Using LDA in SIESTA, I looked for the share of Mg replaced by Ba at which the density of MgO (rock salt) equals 4.216 g/cm³ to within 0.100 g/cm³. The settings available to me were limited to 0, 25, 50, 75 and 100 %.

I began with 0 %, which gives 3.662 g/cm³. Because I had started at an extreme setting and fallen short, there was only one direction left to go. I moved to 25 % and obtained 4.267 g/cm³.

This falls within the tolerance, and I stopped there. If I interpolate between my runs, the value should be exactly 4.216 g/cm³ near 22.9 %.